The search covers 10 crystals of space group P31m and stops at one whose effective hole mass is 0.375 mₑ, within 0.020 mₑ. Calculations use PBEsol in GPAW, one candidate per run.

The following table lists the band gap for each candidate, taken from earlier calculations.

```
candidate    band gap (eV)
Mg6TeSe5               2.4
Al3B3SbP2N3            0.5
Al5BN6                 4.4
Cd6SeS5                1.0
Al6Sb3As2P             0.3
Si5PbC6                2.1
MgZn5O6                1.1
ZnCd5Te6               0.8
B6PN5                  3.4
Zn6Te5S                1.1
```

The choice of candidate follows a trend from earlier results for crystals of space group P31m: where the band gap is larger, the effective hole mass is mostly larger as well. For B6PN5, the first candidate, the result is 0.662 mₑ. To lower the result, the search moves to a smaller band gap, choosing MgZn5O6 (1.1 eV). Its result is 0.582 mₑ. With the value too high, Al6Sb3As2P follows, with a smaller band gap of 0.3 eV. It yields 0.245 mₑ. From the last two results, a linear estimate puts the target at about 0.6 eV in band gap. Among those left, Al3B3SbP2N3 is nearest at 0.5 eV, and its result is 0.462 mₑ. Result of the search: no match. Over four runs, the computed values together with the search rule have placed the expected band gap between 0.3 eV and 0.5 eV, and no untried candidate is in that range. The closest value obtained is 0.462 mₑ for Al3B3SbP2N3.